Screening crystals that contain nitrogen by Young's modulus

The task is to pick from 14 crystals that contain nitrogen the one whose Young's modulus is 172 GPa, to within 9 GPa. Each candidate in turn is calculated with PET-OMat-S, using UPET.

Each candidate's formation energy, taken from earlier calculations:

| candidate | formation energy (eV/atom) |
|---|---|
| Ni3RuN (C2/m) | 0.1511 |
| HfTaNbN3 (P3m1) | -1.2282 |
| Ti3N (P6_322) | -1.0125 |
| Al3Ga3Bi2N4 (Cm) | -0.2984 |
| Ta3V3N4 (P4mm) | -0.9422 |
| Al4PN3 (P-43m) | -0.9699 |
| HfTi2CrN4 (Cmmm) | -1.4308 |
| TaV7N8 (Fmm2) | -1.2122 |
| TiMo3N4 (Pm-3m) | -0.5256 |
| Sc5Al2N7 (R-3m) | -1.7079 |
| TaRuCN (P3m1) | -0.0864 |
| Zr2HfTi5N4 (Amm2) | -1.3076 |
| FeCoN2 (P-4m2) | -0.0996 |
| Hf3V5N8 (Pmm2) | -1.2727 |

For crystals that contain nitrogen, earlier results show that a higher formation energy mostly goes with a lower Young's modulus. This guides the choice.

The first candidate is TaV7N8. Its Young's modulus comes out as 603 GPa.

We need to come down, so we choose Ni3RuN, whose formation energy is higher, at 0.1511 eV/atom. This gives 166 GPa.

So this crystal is the one. The search took two runs.